At what pressure does the minimum direct gap of MgGeO3 (R32) reach 3.2 eV, within 0.1 eV? We answer this with PBE calculations in VASP. We can carry out calculations at 0, 2, 4 and 8 GPa, and at no other settings.

We started at 0 GPa, which gives 2.8 eV. The opening run used the end setting and fell short. Only one side of the range is left to try, so the next run uses 4 GPa, giving 3.0 eV. Linearly, the target should lie near 8.0 GPa. The closest setting available is 8 GPa, and it gives 3.2 eV. That falls within the tolerance, which ends the search after three runs.